For GaCuSeS (Cc), which biaxial strain in the (100) plane gives a minimum direct gap of 0.416 eV, within 0.020 eV? Each run is an RPBE calculation in SIESTA. The calculations can be done at -2.4, -1.2, 0, +1.2 and +2.4 % and at no other setting.

At 0 %, the first run gives 0.387 eV.

This is too low. One run does not show the direction. A second run at +2.4 % gives 0.301 eV.

A straight line through the last two runs reaches the target at about -0.8 %. The nearest available setting is -1.2 %. It gives 0.463 eV.

The target of 0.416 eV sits between two neighbouring settings, -1.2 % and 0 %. Neither result is within the tolerance. The best available choice is 0 %, which gives 0.387 eV. A linear estimate places the target at about -0.5 %.